**The share of Te replaced by Se at which Pb2TeS (R-3m) reaches a target lattice parameter a**

We look for the share of Te replaced by Se at which the lattice parameter a of Pb2TeS (R-3m) reaches 7.491 Å within 0.010 Å, and answer this with PBEsol calculations in VASP 6.6.1. Only the settings 0, 33.3, 66.7 and 100 % are open to calculation.

The first run, at 0 %, gives 7.558 Å. A first result above the target at the outermost setting leaves only one direction open. The search therefore turns to 66.7 % and finds 7.421 Å. A straight line through the two latest results crosses the target near 33 %. We therefore calculate at 33.3 %, the nearest setting, and get 7.488 Å. This lies within the tolerance of the target, so the search ends.